### On the uniaxial strain along z required for a target pressure in KBr (rock salt)

At which uniaxial strain along z the pressure of KBr (rock salt) reaches 0.21 GPa, within 0.03 GPa, is determined below by a series of PBE calculations in the unnamed plane-wave code. The available runs are restricted to the settings -3, -2.5, -2, -1.5, -1, -0.5, +0.5, +1, +1.5, +2, +2.5 and +3 %.

The initial run is made at −2.5 % and gives 0.39 GPa. As the current value is too high and stretching a crystal lowers the pressure in it, the search moves to −0.5 %. The result there is 0.07 GPa. From the last two runs, a linear estimate puts the target at approximately −1.38 %. The next run is therefore at −1.5 %, the nearest setting available, and gives 0.22 GPa. With this result the target of 0.21 GPa is met within the tolerance, and the search ends.